## A crystal with a set band gap among crystals of three elements

Among 15 crystals of three elements, one with a band gap of 4.11 eV, within 0.20 eV, is sought. Each candidate gets a separate PW91 calculation in GPAW. Before these calculations, all structures had been relaxed with r2SCAN.

The mean atomic mass is already known for every candidate:

| candidate | mean atomic mass (u) |
|---|---|
| Cd5HgTe6 (C2/m) | 127.4 |
| Si3GeO8 (P321) | 23.7 |
| MgGeO3 (Cm) | 29.0 |
| Si14GeSn (P-4m2) | 36.5 |
| Cd5PbTe6 (C2/m) | 127.9 |
| Al2AsN (P4/mmm) | 35.7 |
| MgAl2C2 (P-3m1) | 20.5 |
| AlNO4 (P3_121) | 17.5 |
| Ga4SbAs3 (P3m1) | 78.2 |
| CaZn3O4 (Amm2) | 37.5 |
| PdPtSi2 (Pmn2_1) | 89.4 |
| CaZn3O4 (Pmm2) | 37.5 |
| CdSnO2 (P2_1/m) | 65.8 |
| Mg3Zn5O8 (Pm) | 33.0 |
| YInN2 (R-3m) | 57.9 |

In earlier results for crystals of three elements, those with a higher mean atomic mass mostly have a smaller band gap. The choice of candidate follows this trend. The first candidate is Ga4SbAs3, with a band gap of 0.00 eV. This is too low, so the next candidate has a lower mean atomic mass: AlNO4, at 17.5 u. It gives 5.73 eV. A linear estimate gives a mean atomic mass of about 34.7 u for the target. Among those left, Al2AsN with 35.7 u is closest, and its value is 0.00 eV. The last two results, joined by a straight line, place the target at a mean atomic mass of about 22.6 u. Si3GeO8, at 23.7 u, is nearest and gives 4.03 eV. This is the crystal the search was looking for.